Among 11 crystals of space group P3m1, one with a band gap of 6.47 eV, within 0.10 eV, was sought. Each candidate was calculated in turn with GLLB-SC in GPAW. All crystal structures came from an earlier relaxation with LDA.

Each candidate's mean atomic mass was known beforehand, as listed here.

```
candidate,mean atomic mass (u)
HfSiC2,57.6
MgCdTe2,98.0
AlGa2P3,43.2
LiBSe2,43.9
MgCdS2,50.2
CaZrO3,35.9
MgCdSe2,73.7
Ga3AlN4,36.5
In3AsP2,80.2
Cd5HgTe6,127.4
Ga2AsP,61.3
```

Earlier results for crystals of space group P3m1 showed that those with a higher mean atomic mass mostly had a smaller band gap. This guided the choice of candidates.

The search started from In3AsP2, which gave 1.02 eV. This was too low, so a crystal with a lower mean atomic mass came next: Ga3AlN4, with a mean atomic mass of 36.5 u. It gave 4.03 eV. Being too low, this pointed to a crystal with a lower mean atomic mass. The choice was CaZrO3, with 35.9 u, and it gave 6.51 eV. This crystal satisfied the target within the tolerance, and no further candidates were checked.